### Ionisation energy of films that contain selenium: selection of a candidate

Among 10 films that contain selenium, one with an ionisation energy of 4.4 eV within 0.1 eV is sought. Each candidate is calculated separately using PBE in the unnamed plane-wave code.

The following table gives the mean nearest-neighbour distance of every candidate. These values come from earlier calculations.

| candidate | crystal structure | film | mean nearest-neighbour distance (Å) |
|---|---|---|---|
| ZrCdSeC(11-20) | P3m1 | 8.0 Å | 2.3001 |
| Sn4PbTe4Se(110) | I4mm | 9.6 Å | 2.9811 |
| AlAgSe2(110) | I-42d | 4.3 Å | 2.4098 |
| Li3PSe2S2(100) | P-42_1m | 9.2 Å | 2.2591 |
| Cd5Te4Se(010) | R3m | 4.6 Å | 2.7314 |
| MgSe(110) | rock salt | 7.8 Å | 2.5845 |
| Pb6Te2SeS3(100) | C2/m | 6.6 Å | 2.8281 |
| AlCuSe2(110) | I-42d | 4.0 Å | 2.3560 |
| Sn2SeS(11-20) | R-3m | 4.2 Å | 2.6830 |
| Mg2Zn3SnSe3S3(10-10) | P31m | 12.1 Å | 2.4347 |

The choice was guided by earlier results for films that contain selenium, in which a larger mean nearest-neighbour distance mostly comes with a lower ionisation energy. Starting with ZrCdSeC(11-20), the calculated ionisation energy is 4.6 eV. Since the value is too high, the next candidate should have a larger mean nearest-neighbour distance. AlCuSe2(110) (2.3560 Å) is chosen and gives 5.8 eV. The rule of thumb fails for AlCuSe2(110), whose result is further from the target. So the mean nearest-neighbour distance is not the only relevant quantity. Because the result is too high, Sn4PbTe4Se(110) is calculated next, as its mean nearest-neighbour distance of 2.9811 Å is larger. It gives 4.4 eV. With this result the search is complete: this crystal is the one required.